### Finding a target maximum zone-centre phonon frequency without LO shift among crystals with the Heusler structure

Here we search 15 crystals with the Heusler structure for a maximum zone-centre phonon frequency without LO shift of 334.74 cm⁻¹, allowing 9.00 cm⁻¹. The calculations use PBEsol in GPAW and treat one candidate at a time. For reference, we list the volume per atom of each candidate. These values come from earlier calculations.

| candidate | volume per atom (Å³) |
|---|---|
| Co2PdGe | 12.291 |
| Al2CoPt | 12.985 |
| ScCdAg2 | 18.282 |
| Al2CoRh | 12.371 |
| Ta2CdMo | 17.329 |
| MnAlAu2 | 15.731 |
| KNa2Sb | 28.243 |
| KNa2As | 24.598 |
| Fe2CoRh | 12.186 |
| KNa2P | 22.961 |
| MgZn2Hg | 17.514 |
| ZnPd2Bi | 17.174 |
| CuHg2Bi | 22.083 |
| Ni2AuSn | 14.280 |
| Lu2TlAg | 23.077 |

To choose among the candidates, we use a trend seen in earlier results for crystals with the Heusler structure: those with a larger volume per atom mostly show a lower maximum zone-centre phonon frequency without LO shift. Our starting candidate is Al2CoRh. Its maximum zone-centre phonon frequency without LO shift turns out to be 349.18 cm⁻¹. This is too high, so we turn to a crystal with a larger volume per atom: Ni2AuSn, whose volume per atom is 14.280 Å³. It gives 200.07 cm⁻¹. Since the value is too low, the next candidate should have a smaller volume per atom. We take Al2CoPt, with 12.985 Å³, which gives 332.01 cm⁻¹. This is close enough to the target, so we have found the crystal in question.